Target: transverse speed of sound of 1.58 km/s (tolerance 0.06 km/s). Candidates: 13 crystals that contain sulfur. Method: PET-OMAD-S, UPET, one candidate per run. Mean atomic mass of the candidates, known in advance:

```
candidate            mean atomic mass (u)
GaInS2 (Pmn2_1)                     62.17
ZnPb2Te2S (P-3m1)                  127.84
SnPb2Te2S (P-3m1)                  136.73
Mg2Hg2Te2SeS (Pmm2)                102.00
Al2GaAg3S6 (P31m)                   53.30
Al2CS (R-3m)                        24.51
CuAgHgPbS4 (I-4)                    88.43
CdZnS2 (R3m)                        60.48
Sc2GeSeS3 (Imm2)                    48.24
Zn2CdSe2S (Cm)                      72.20
MgCd3Te2S2 (R3m)                    85.11
GaInTeS (Pmn2_1)                    86.05
ZrCuAgHgS4 (I-4)                    73.93
```

The choice of the next candidate follows a trend seen in earlier results for crystals that contain sulfur: a higher mean atomic mass mostly comes with a lower transverse speed of sound. The first candidate is MgCd3Te2S2. Its transverse speed of sound is 1.72 km/s. The result exceeds the target. The next choice, CuAgHgPbS4, has a higher mean atomic mass of 88.43 u and gives 1.58 km/s. The result matches 1.58 km/s, so this crystal is the one sought. The search ends after two runs.